The target was a band gap of 4.1 eV, within 0.2 eV, among 10 crystals that contain aluminium. Each candidate was calculated separately with WC in SIESTA 5.4.2. Before the search, the formation energy of each candidate was known from earlier calculations. The values were these.

```
candidate            formation energy (eV/atom)
AlInSbAs (Pm)                             −0.19
LiAlGeO4 (I-4)                            −2.30
AlIn6As3P4 (R3m)                          −0.23
Li3AlGa2S6 (C2/m)                         −1.13
MgZn2Al3Sb3Te3 (Cm)                       −0.27
AlGaAg2Te4 (I-4)                          −0.20
YAlO3 (R-3c)                              −3.61
Nb2AlC (R-3m)                             −0.50
AlCu (P4/mmm)                             −0.06
Y2ScAlO6 (C2/m)                           −3.59
```

In earlier results for crystals that contain aluminium, those with a higher formation energy had mostly shown a smaller band gap. The candidates were selected on this basis.

The first candidate, YAlO3, gave a band gap of 5.0 eV.

The value lay above the target. Y2ScAlO6, with a higher formation energy of −3.59 eV/atom, was calculated next and gave 4.2 eV.

With this result, the crystal that had been sought was found after two runs.